## Tuning the volume per atom of Sc2CdTe4 (I-4) by strain along [001] under uniaxial stress

At which strain along [001] under uniaxial stress does the volume per atom of Sc2CdTe4 (I-4) come to 37.0 Å³, within 0.1 Å³? The question is addressed by calculations with r2SCAN, carried out in VASP 6.6.1. Because the runs were restricted to -4.5, -3, -1.5 and 0 %, intermediate settings are not considered here.

The search begins at 0 %, where the result is 37.4 Å³. As the result is too high and stretching a crystal usually gives it more volume, the search moves to -1.5 %. That run gives 37.3 Å³. Further along in the same direction, at -3 %, the calculation gives 37.2 Å³, as the previous step was too short. The direction of the last step was correct, but the target was not reached. Continuing to -4.5 % gives 37.0 Å³. Since the target of 37.0 Å³ is met within the tolerance, the search stops here.